## Search over strain along [0001] under uniaxial stress for a target minimum direct gap in MgZn3O4 (P3m1)

Task: find the strain along [0001] under uniaxial stress at which the minimum direct gap of MgZn3O4 (P3m1) reaches 0.99 eV, within 0.01 eV. Calculations use LDA in CP2K 2026.2. The search is confined to 0, +1.5, +3 and +4.5 %, since runs are possible at these settings only.

A first run at +1.5 % gives a value of 1.08 eV. The result lies above the target. A second run at +4.5 % is made to find the direction and yields 0.99 eV. That meets the target of 0.99 eV within the set tolerance, so no further runs are needed.